### A search among crystals of three elements for a given volume per atom

Among 9 crystals of three elements, one with a volume per atom of 13.968 Å³, within 0.600 Å³, is sought. Calculations with HSE06 in the unnamed code are run one candidate at a time. The candidates and their known mean atomic masses are listed below.

| candidate | mean atomic mass (u) |
|---|---|
| MgSnO3 (R-3) | 38.20 |
| MgTiO3 (R-3) | 24.03 |
| NbVMo2 (P4/mmm) | 83.94 |
| Zn2HgTe3 (I2_12_12_1) | 119.02 |
| CdGeSe2 (P4/mmm) | 85.75 |
| Mg2CdSe3 (Cc) | 66.32 |
| ZnBeTe2 (I-42d) | 82.40 |
| Pt4Si3Ge5 (P-43m) | 102.31 |
| Ti2CoW (P4/mmm) | 84.63 |

Among crystals of three elements, a higher mean atomic mass mostly goes with a larger volume per atom. This follows from earlier results and guides the search.

We start with MgTiO3, which gives 10.181 Å³. Since the value is too low, we move to a higher mean atomic mass. The candidate is MgSnO3 (38.20 u), which gives 11.249 Å³. Joining the last two results by a straight line points to a mean atomic mass near 74.28 u. Mg2CdSe3 is nearest among those left, with 66.32 u, and gives 27.198 Å³. The search ends without a match. From the results so far and the search rule, the wanted crystal should have a mean atomic mass between 38.20 u and 66.32 u. No untried candidate lies in that range. The closest result was that of MgSnO3, at 11.249 Å³.